Let's find which of 12 crystals that contain tin reaches a band gap on the k-point mesh of 0.75 eV, within 0.10 eV. The band gap on the k-point mesh of each candidate comes from PBE+U in VASP, one at a time. A gap below 0.1 eV counts as zero. The mean atomic mass of every candidate is known in advance, so here it is.

| candidate | mean atomic mass (u) |
|---|---|
| Eu3Ga3Sn4 (I-43d) | 114 |
| Mn4SiSnO8 (I-4m2) | 35 |
| Li2Mn2SnO6 (Cmce) | 31 |
| KMnSnF7 (Cmcm) | 35 |
| CrSn9O20 (C2/m) | 48 |
| Rb2Ni3SnF12 (R-3m) | 39 |
| LiNi2SnF9 (Cccm) | 32 |
| Eu2TmSn5 (Cmcm) | 133 |
| GdNi4Sn2 (P4_2/mnm) | 90 |
| Mn6NiSnO12 (Cm) | 35 |
| Gd5Ge2Sn2 (Cmce) | 130 |
| MnSnF4 (C2/c) | 42 |

The choice is guided by earlier results for crystals that contain tin, in which a higher mean atomic mass mostly came with a smaller band gap on the k-point mesh.

1. The first candidate is KMnSnF7, which gives 2.73 eV.
2. The value is above the target, so we move to GdNi4Sn2, with its higher mean atomic mass of 90 u. It gives 0.00 eV.
3. The value is below the target, so we move to CrSn9O20, with its lower mean atomic mass of 48 u. It gives 0.72 eV.

That is within the tolerance, so this crystal is the one we were looking for, found after three runs.